# A screen of crystals of space group P-3m1 for a chosen maximum zone-centre phonon frequency without LO shift

We want to find which of 14 crystals of space group P-3m1 has a maximum zone-centre phonon frequency without LO shift of 626 cm⁻¹, within 30 cm⁻¹. We calculate the maximum zone-centre phonon frequency without LO shift for one candidate at a time with rigid-ion Morse in LAMMPS. From earlier calculations, I already know the mean nearest-neighbour distance of every candidate:

```
candidate   mean nearest-neighbour distance (Å)
Ba3Zr2SnO9                                 2.25
TiSiO4                                     1.68
Ba2MgO3                                    2.49
Ba2SrO3                                    2.67
Mg2SnO4                                    1.94
Sc2O3                                      2.12
ScAlCu2O4                                  1.89
BaSr2O3                                    2.61
Ba2CaSn3O9                                 2.21
Ca2MgO3                                    2.28
SnSiO4                                     1.73
Ca3ZrTi2O9                                 2.09
MgCu2SiO4                                  1.85
Gd2O3                                      2.31
```

For crystals of space group P-3m1, earlier results link a larger mean nearest-neighbour distance to a lower maximum zone-centre phonon frequency without LO shift in most cases, and this guides the choice.

Our first calculation treats SnSiO4 and gives a maximum zone-centre phonon frequency without LO shift of 1100 cm⁻¹. To bring the result down, we look for a crystal with a larger mean nearest-neighbour distance. Gd2O3, at 2.31 Å, gives 496 cm⁻¹. A linear estimate from the last two results points to a mean nearest-neighbour distance of about 2.19 Å. Ba2CaSn3O9 comes closest among those left, with 2.21 Å, and gives 831 cm⁻¹. We fit a straight line to the last two results and obtain a mean nearest-neighbour distance of about 2.27 Å for the target. The closest remaining candidate, Ca2MgO3 with 2.28 Å, gives 626 cm⁻¹. That is close enough to 626 cm⁻¹, and the search ends with this crystal.